### Mean nearest-neighbour distance of ZnO (zinc blende) as a function of pressure

To locate the pressure that brings the mean nearest-neighbour distance of ZnO (zinc blende) to 1.9551 Å (tolerance 0.0020 Å), we carried out a series of PET-MAD-S 1.6+D3(BJ) calculations with UPET 0.3.1. Calculations are available only at the following settings: 0, 2, 4 and 8 GPa.

An initial calculation at 0 GPa yields 1.9644 Å. It is known that pressure usually brings the atoms closer together. As the value so far was too high, the search moved to 4 GPa, where the result was 1.9478 Å. A linear estimate from the last two results places the target near 2.2 GPa. At the closest available setting, 2 GPa, we obtain 1.9559 Å. This lies within the tolerance of the target value, and the search therefore stops here.